# Finding a wanted band gap among crystals of space group Pa-3

The aim is to find, among 13 crystals of space group Pa-3, one with a band gap of 5.44 eV ± 0.20 eV. Candidates are calculated one by one with PBEsol in Quantum ESPRESSO.

Earlier calculations give the mean nearest-neighbour distance for each candidate. These values are listed below.

| candidate | mean nearest-neighbour distance (Å) |
|---|---|
| MgF2 | 2.023 |
| MgN2O6 | 1.346 |
| PtSb2 | 2.676 |
| VS2 | 2.370 |
| PdSb2 | 2.678 |
| MnS2 | 2.259 |
| MnTe2 | 2.687 |
| AlHO2 | 1.380 |
| GeO2 | 1.926 |
| MgS2 | 2.254 |
| MgH2 | 1.955 |
| CdSe2 | 2.517 |
| SiO2 | 1.820 |

For crystals of space group Pa-3, a larger mean nearest-neighbour distance mostly goes with a smaller band gap. The choice of candidate follows this.

1. The search begins with PdSb2. The calculated band gap is 0.00 eV.
2. Too low. Next is SiO2, whose mean nearest-neighbour distance is smaller at 1.820 Å. The result is 4.39 eV.
3. This is too low. A crystal with a smaller mean nearest-neighbour distance is next: AlHO2, with 1.380 Å. It gives 5.39 eV.

This is the crystal sought. The search ends after three runs.